# Finding the biaxial strain in the (001) plane that gives ZrTi3Si3Ge (Pm) a target volume per atom

The target here is a volume per atom of 15.94 Å³ for ZrTi3Si3Ge (Pm), accepted within 0.04 Å³. Runs at different values of the biaxial strain in the (001) plane are calculated with PBEsol in VASP until one meets it. The set of settings for which runs can be carried out is fixed to -2.4, -1.2, 0, +1.2 and +2.4 %.

The search starts at 0 %, where the result is 15.53 Å³.

A result that is too low can be corrected with a known relation, namely that stretching a crystal usually gives it more volume. Following it, the search continues at +1.2 %, which gives 15.75 Å³.

From the last two runs, a linear estimate puts the target at about +2.2 %. The run is made at +2.4 %, the nearest available setting, and gives 15.96 Å³.

This value matches 15.94 Å³ within the tolerance, which ends the search.